For TiPdGe (P-62m), the biaxial strain in the (0001) plane that gives a mean nearest-neighbour distance of 2.576 Å, within 0.001 Å, is sought here with SevenNet-0 in SevenNet. Calculations can be carried out only at the following settings: -1.5, -1, -0.5 and 0 %.

The first run, at −1.5 %, gives 2.572 Å.

So far the result is too low, and stretching a crystal usually moves its atoms apart. This points to −0.5 % as the next setting, which yields 2.579 Å.

The last two runs, joined by a straight line, put the target near −0.93 %. −1 % is the closest available setting and gives 2.575 Å.

This meets the target of 2.576 Å within the tolerance, and no further runs are needed after three runs.